Which of 8 crystals of space group I4mm that contain oxygen has a density of states near the Fermi level of 0.53 states/eV per atom, within 0.01 states/eV per atom? The density of states near the Fermi level was calculated with LDA in GPAW 26.7.0, one candidate at a time.

For each candidate the mean atomic mass is already known. It is listed here.

```
candidate  mean atomic mass (u)
VWO5                      44.97
BaMgVO4                   39.51
BaVZnO4                   45.38
CuSnO2                    53.56
SrCaVO4                   34.66
HfTi2N2O                  53.04
BaCaVO4                   41.76
BaVCdO4                   52.10
```

Earlier data on crystals of space group I4mm that contain oxygen point the way here. Those with a higher mean atomic mass mostly show a higher density of states near the Fermi level.

1. The first candidate is SrCaVO4, whose density of states near the Fermi level comes out at 0.33 states/eV per atom.
2. The result lies below the target. We therefore moved to a higher mean atomic mass and tried BaVCdO4 (52.10 u), which gives 0.43 states/eV per atom.
3. The value falls short, which points to a crystal with a higher mean atomic mass. Next is CuSnO2 (53.56 u), giving 0.53 states/eV per atom.

So this is the crystal we were after, and no further candidates need checking.